### Finding the pressure that gives Ti3Al (P6_3/mmc) a chosen minimum optical phonon frequency

The task: find the pressure at which Ti3Al (P6_3/mmc) has a minimum optical phonon frequency of 170.70 cm⁻¹, to within 6.00 cm⁻¹. We compute with PET-OMAD-S in UPET 0.3.1. Runs are possible at 0, 1.5, 3 and 4.5 GPa, and at no other setting.

The first run, at 1.5 GPa, gives 69.91 cm⁻¹. This falls short of the target, and one point cannot tell the direction. A second run at 0 GPa gives 48.36 cm⁻¹. We reverse direction and run at 3 GPa, which gives 121.98 cm⁻¹. A linear estimate puts the target at about 5.0 GPa. The closest available setting is 4.5 GPa, which yields 167.78 cm⁻¹. This matches the target 170.70 cm⁻¹ within the tolerance, so no further run is needed. The search uses four runs.